### Finding the biaxial strain in the (110) plane that gives La4MnFe3Si4 (P-4m2) a chosen mean nearest-neighbour distance

The aim is to find the biaxial strain in the (110) plane that gives La4MnFe3Si4 (P-4m2) a mean nearest-neighbour distance of 2.588 Å, to within 0.001 Å. Runs with MACE-MPA-0 in MACE settle the question. Runs are available only at the following settings: 0, +1.5, +3 and +4.5 %.

The first calculation is done at 0 % and comes out at 2.574 Å.

Going to +3 % is the natural next step, because the value is too low and stretching a crystal usually moves its atoms apart. The run at +3 % gives 2.588 Å. This is close enough to 2.588 Å, so no further runs are needed.